### Shear modulus across crystals that contain arsenic: searching for a target value

To find which of 13 crystals that contain arsenic has a shear modulus of 16.4 GPa within 1.0 GPa, I calculated the shear modulus for one candidate at a time with MACE-MPA-0 in MACE 0.3.16.

Earlier calculations give the following mean nearest-neighbour distances for the candidates:

\begin{tabular}{lrr}
\hline
candidate & structure & mean nearest-neighbour distance (Å) \\
\hline
Al2Ga5InAs8 & Cm & 2.4882 \\
GaIn5Sb3As3 & Cm & 2.7042 \\
Al4As3P & Cm & 2.4281 \\
Al2Ga2In2SbAs5 & C2 & 2.5437 \\
Al5SbAs2P2 & I-4m2 & 2.4436 \\
Ga3As2P & Imm2 & 2.4152 \\
MgGeSbAs & Ama2 & 2.5594 \\
Al2In2AsP3 & Cmm2 & 2.4540 \\
MgHgPb2As4 & I-4 & 2.6767 \\
Al2Ga2Sb3As & R3m & 2.6065 \\
K2TaAsO6 & Fm-3m & 2.0743 \\
MgSnAs2 & I-42d & 2.6412 \\
AlGa3Bi3As & Pmm2 & 2.6759 \\
\hline
\end{tabular}

Among crystals that contain arsenic, a larger mean nearest-neighbour distance has mostly gone together with a lower shear modulus in earlier results, and we can use that to pick candidates.

The first candidate is Al2In2AsP3, and its shear modulus comes out at 35.4 GPa. That is too high, so the next candidate should have a larger mean nearest-neighbour distance: Al2Ga2In2SbAs5, with 2.5437 Å. It gives 26.6 GPa. Drawing a straight line through the last two points, the target sits near a mean nearest-neighbour distance of 2.6477 Å. The closest remaining crystal is MgSnAs2, at 2.6412 Å, which gives 16.2 GPa. So this crystal is the one, found after three runs.